The task is to find, among 10 crystals that contain aluminium, a crystal whose basal-plane lattice thermal conductivity at 300 K is 115.0 W/(m K) to within 3.0 W/(m K). The basal-plane lattice thermal conductivity at 300 K is computed with PET-OMat-S+D3(BJ) in UPET, one crystal after another. The mean atomic mass is already known for every candidate and is listed below.

```json
[
  {"candidate": "Al3InP4 (I-42m)", "mean atomic mass (u)": 40},
  {"candidate": "AlBN2 (P-4m2)", "mean atomic mass (u)": 16},
  {"candidate": "Al2InN3 (I-4m2)", "mean atomic mass (u)": 35},
  {"candidate": "Al4Sb2AsP (I-42m)", "mean atomic mass (u)": 57},
  {"candidate": "Al2InSb3 (I-4m2)", "mean atomic mass (u)": 89},
  {"candidate": "AlAgO2 (P6_3/mmc)", "mean atomic mass (u)": 42},
  {"candidate": "Al2SbP (P-4m2)", "mean atomic mass (u)": 52},
  {"candidate": "AlBP2 (P-4m2)", "mean atomic mass (u)": 25},
  {"candidate": "Al7Sb3As4 (R3m)", "mean atomic mass (u)": 61},
  {"candidate": "AlN (NiAs type)", "mean atomic mass (u)": 20}
]
```

For crystals that contain aluminium, earlier results suggest a simple rule: a higher mean atomic mass usually means a lower basal-plane lattice thermal conductivity at 300 K. We let this rule steer the search.

1. Starting with AlBP2, we find a basal-plane lattice thermal conductivity at 300 K of 104.9 W/(m K).
2. With the value too low, the next choice is AlN, which has a lower mean atomic mass of 20 u and gives 39.8 W/(m K).
3. The result for AlN moved away from the target, against the rule of thumb. So the mean atomic mass is not all that counts, and we continue the search. As the value falls short of the target, the next candidate is chosen with a lower mean atomic mass. This is AlBN2 (16 u), which yields 113.6 W/(m K).

This crystal matches the target of 115.0 W/(m K), and the search ends after three runs.